Here I looked for the pressure that gives InAg3O2 (Cmme) a density of 8.102 g/cm³, allowing a deviation of 0.060 g/cm³. All runs used r2SCAN in the unnamed plane-wave code. One thing to be aware of is that the setting cannot be varied freely. Runs are possible at 0, 2, 4, 6 and 8 GPa and at no other values.

The first run, at 0 GPa, gives 7.037 g/cm³. The current result is too low, and pressure raises the density. Putting those two together, the next setting to try was 2 GPa. It gave 7.442 g/cm³. From the last two runs, a linear estimate gives about 5.3 GPa. Taking the nearest available setting, 6 GPa, the result is 8.095 g/cm³. That is within the tolerance, so the search stops here.